Mean nearest-neighbour distance of WMoTeO9 (P3m1) as a function of shear strain between [0001] and [1-100]

At which shear strain between [0001] and [1-100] does WMoTeO9 (P3m1) attain a mean nearest-neighbour distance of 1.859 Å, to within 0.001 Å? This was determined from PBEsol calculations performed with VASP. Calculations are available only at the following settings: 0, +1.5, +3 and +4.5 %.

The first run, at 0 %, gives 1.892 Å.

A value above the target at the limiting setting restricted the search to the settings on the opposite side. Accordingly, +3 % was chosen for the second run, and it gave 1.856 Å.

The target lies between the results at 0 % and +3 %, so the next run was made at +1.5 %. It gives 1.863 Å.

Neither +1.5 % nor +3 %, although adjacent and bracketing the target of 1.859 Å, yields a result within the tolerance. The closest is obtained with +3 %, at 1.856 Å. A linear estimate between the two results gives about +2.4 % for the point at which the target would be met.